### Which biaxial strain in the (001) plane gives the target Fermi velocity for LiInTeO (Pmm2)

I wanted to find the biaxial strain in the (001) plane at which LiInTeO (Pmm2) had a Fermi velocity of 4.793 ×10⁵ m/s, to within 0.020 ×10⁵ m/s, and ran PBE calculations in the unnamed code to find it. Only the settings -2.25, -1.5, -0.75 and 0 % were available for runs, so I could not check anything in between.

The first run, at 0 %, gave 4.488 ×10⁵ m/s.

The result from the first run, made at an end setting, was too low. Because no setting existed past that end, the search could only continue in one direction, and -0.75 % gave 4.602 ×10⁵ m/s.

From a linear estimate based on the last two runs, the target lay at about -2.01 %. I used -2.25 %, the nearest setting available, and got 4.802 ×10⁵ m/s.

That matched the target of 4.793 ×10⁵ m/s within the tolerance, so I stopped.